The question here is which biaxial strain in its plane sets the mean nearest-neighbour distance of HgSnTeSe (single layer) to 2.7608 Å, within 0.0010 Å, and we answer it with PBEsol calculations in VASP 6.6.1. Calculations are possible at 0, +0.75, +1.5 and +2.25 % and at no intermediate or further settings.

The first run, at +2.25 %, gives 2.7799 Å. The value so far is too high. Since stretching a crystal usually moves its atoms apart, the next run moves to +0.75 %, which gives 2.7666 Å. A linear estimate from the last two runs places the target near +0.10 %. We run at 0 %, the closest setting available, and obtain 2.7609 Å. At 0 % we reach 2.7609 Å, close enough to 2.7608 Å, so the search stops after three runs.